## Determination of the biaxial strain in the (100) plane that gives Na2Zn2O3 (P2_1/c) the required band gap

The aim is to find the biaxial strain in the (100) plane at which the band gap of Na2Zn2O3 (P2_1/c) reaches 1.60 eV, within 0.01 eV. This is determined by calculations with r2SCAN in GPAW 26.7.0. Runs can be carried out at -3.6, -2.4, -1.2 and 0 % only.

At 0 %, the starting point, the calculation returns 1.56 eV.

With the first run placed at the limit of the range and its value below the target, the choice of direction is fixed. The workflow proceeds to -1.2 %, for which the result is 1.60 eV.

The result matches the target within the tolerance, and the workflow stops after two runs.